At what biaxial strain in the (001) plane does BeS2 (Cccm) have a volume per atom of 21.53 Å³, to within 0.06 Å³? I find out with calculations in UPET, using PET-OMat-S. Only the settings 0, +1.5, +3 and +4.5 % are open to calculation.

The run at 0 % comes first and gives 21.06 Å³.
Because stretching a crystal usually gives it more volume, a value that is too low tells me which side to search. I choose +1.5 % and obtain 21.50 Å³.
The result falls inside the tolerance, and I stop the search at this point.